The question was which of 9 crystals that contain lead reaches a band gap of 1.810 eV within 0.080 eV, and we answered it by calculating one candidate at a time with WC in GPAW. All structures were relaxed with PBEsol before these calculations.

The mean atomic mass, already known for every candidate, is listed below.

| candidate | structure | mean atomic mass (u) |
|---|---|---|
| Sn2Pb3Te3Se2 | Imm2 | 140.0 |
| HgOs4Pb | P-6m2 | 194.8 |
| LiInPb2O6 | Pmm2 | 63.2 |
| Si2SnPbO8 | Imm2 | 42.5 |
| CdPbTeSe | P3m1 | 131.5 |
| HgPbTeSe | Pmm2 | 153.6 |
| TiSnPb2O6 | P4/mmm | 67.7 |
| K2PbF4 | I4/mmm | 51.6 |
| SrTi2PbO6 | Pmm2 | 48.7 |

Since crystals that contain lead with a higher mean atomic mass have mostly shown a smaller band gap in earlier results, the candidates are chosen with this in mind. A first calculation for HgPbTeSe yields a band gap of 0.000 eV. The result is under the target, so the next choice was TiSnPb2O6, with its lower mean atomic mass of 67.7 u. It gives 1.799 eV. This lies within the tolerance around the target of 1.810 eV, so this crystal is the one sought, found after two runs.